# Locating a crystal with a given transverse speed of sound among crystals of space group Pa-3 that contain selenium

Which of 8 crystals of space group Pa-3 that contain selenium has a transverse speed of sound of 3.829 km/s, to within 0.060 km/s? We calculate the transverse speed of sound with PBEsol in VASP, one candidate at a time.

The following table collects the mean nearest-neighbour distance of the candidates, as found in earlier calculations.

| candidate | mean nearest-neighbour distance (Å) |
|---|---|
| NiSe2 | 2.42 |
| CoSe2 | 2.37 |
| RuSe2 | 2.46 |
| OsSe2 | 2.47 |
| RhSe2 | 2.48 |
| PtSe2 | 2.53 |
| PdSe2 | 2.49 |
| FeSe2 | 2.36 |

We choose with a rule drawn from earlier results for crystals of space group Pa-3 that contain selenium: a larger mean nearest-neighbour distance mostly means a lower transverse speed of sound.

Our first choice is OsSe2. Its transverse speed of sound is 3.235 km/s.

Since this falls short, we choose a candidate with a smaller mean nearest-neighbour distance, namely NiSe2 (2.42 Å). Its result is 2.579 km/s.

This is a step in the wrong direction: NiSe2 departs from the target despite the rule of thumb. So the mean nearest-neighbour distance does not decide everything, and we carry on. To bring the value up, we pick FeSe2, whose mean nearest-neighbour distance of 2.36 Å is smaller. This yields 3.829 km/s.

So this crystal is the answer, matching 3.829 km/s closely enough.